Selection among sheets that contain tin by energy above the bulk

A crystal with an energy above the bulk of 0.357 J/m² within 0.007 J/m² is sought among 13 sheets that contain tin. The calculations, performed one candidate at a time, employ r2SCAN+D3(BJ) in the unnamed code.

Earlier calculations provide the mean nearest-neighbour distance for every candidate, as summarised in the following table.

\begin{tabular}{lrr}
\hline
candidate & form & mean nearest-neighbour distance (Å) \\
\hline
SnS2 & 2 layers & 2.5697 \\
NbSnSeS3 & single layer & 2.4757 \\
GeSnS4 & 2 layers & 2.2597 \\
Sn2AsPCl2 & 3 layers & 2.4061 \\
ZrTaSn2Se8 & single layer & 2.6460 \\
ZrHfSn2S8 & single layer & 2.5389 \\
Sn3TeSe8 & 2 layers & 2.7235 \\
MgSn5O6 & 2 layers & 2.1210 \\
ZnSn3O4 & 3 layers & 2.0728 \\
Sn2O3 & 2 layers & 2.0711 \\
HfSn3S8 & 2 layers & 2.5625 \\
Sn3Se5S & 2 layers & 2.6641 \\
Sn4Se5S3 & single layer & 2.6326 \\
\hline
\end{tabular}

Among sheets that contain tin, previous calculations indicate that a larger mean nearest-neighbour distance generally accompanies a lower energy above the bulk, and the selection is made accordingly.

The initial candidate, Sn3Se5S, returns an energy above the bulk of 0.304 J/m². This result is too low, so a crystal with a smaller mean nearest-neighbour distance is chosen next: NbSnSeS3, with a mean nearest-neighbour distance of 2.4757 Å. It gives 0.325 J/m². Drawing a straight line through the last two points, the target corresponds to a mean nearest-neighbour distance near 2.1886 Å. Of those left, MgSn5O6 is closest at 2.1210 Å, and its result is 0.458 J/m². A linear estimate from the two most recent results suggests a mean nearest-neighbour distance of approximately 2.3904 Å. The nearest remaining candidate is Sn2AsPCl2, with 2.4061 Å, which yields 0.355 J/m². Accordingly, this is the crystal in question, and the search ends here.